# Search for the biaxial strain in the (001) plane that gives CaO (rock salt) the wanted density

Here the question is at what biaxial strain in the (001) plane the density of CaO (rock salt) comes to 3.308 g/cm³ within 0.008 g/cm³, and it is answered by rigid-ion Morse calculations run in LAMMPS. Only the settings 0, +1, +2 and +3 % were accessible in the calculations.

The first run, at 0 %, gives 3.421 g/cm³.

It is known that stretching a crystal usually lowers its density. With the current value too high, +2 % is chosen next and yields 3.310 g/cm³. The result meets the target of 3.308 g/cm³ within the tolerance, which ends the search.